Among 13 films that contain lead, one with an ionisation energy of 4.833 eV, within 0.070 eV, was sought. The ionisation energy was calculated for one candidate at a time with Quantum ESPRESSO at the PBE level.

For each candidate, the band gap was determined in earlier calculations. These values are listed in the following table.

| candidate | crystal structure | film | band gap (eV) |
|---|---|---|---|
| SiPbC2(11-20) | P6_3mc | 3.4 Å | 0.526 |
| HfPbS3(010) | Pnma | 7.6 Å | 1.917 |
| Pb5Se2S3(100) | Imm2 | 8.6 Å | 1.335 |
| Ca2PbF6(10-10) | P-3m1 | 10.4 Å | 4.692 |
| ZrTiPb2O6(010) | Amm2 | 12.0 Å | 2.450 |
| CsPbBr3(100) | I4/mcm | 4.2 Å | 1.937 |
| Pb3TeSeS(11-20) | P3m1 | 4.4 Å | 1.551 |
| SnPbO2(110) | Imma | 7.9 Å | 1.424 |
| CdPb3S4(11-20) | R-3m | 8.3 Å | 1.640 |
| Pb6Se5S(010) | C2/m | 19.7 Å | 0.354 |
| SnPbTeSe(11-20) | R3m | 4.5 Å | 1.164 |
| SnPb2TeS2(11-20) | P3m1 | 8.7 Å | 0.977 |
| SiGe2Pb(11-20) | R3m | 4.2 Å | 0.378 |

The selection is guided by earlier results for films that contain lead, in which a larger band gap mostly went with a higher ionisation energy.

Pb5Se2S3(100) was calculated first, yielding an ionisation energy of 4.660 eV. The value falls short of the target. Accordingly, Pb3TeSeS(11-20), whose band gap is larger at 1.551 eV, was calculated next and yielded 4.833 eV. This crystal is therefore the one that was sought, and the search is ended.